The question here is at which biaxial strain in the (100) plane the mean nearest-neighbour distance of MgZn3O4 (Cm) comes within 0.001 Å of 1.957 Å. I answered it with rigid-ion Morse calculations in LAMMPS. I can only run the calculation at the following settings: -2.4, -1.2, 0, +1.2 and +2.4 %.

At 0 %, the first run gives 1.963 Å. The current value is too high. From physics, stretching a crystal usually moves its atoms apart. The next setting is therefore -1.2 %, and there the value is 1.957 Å. With this result the search is finished, after two runs in total.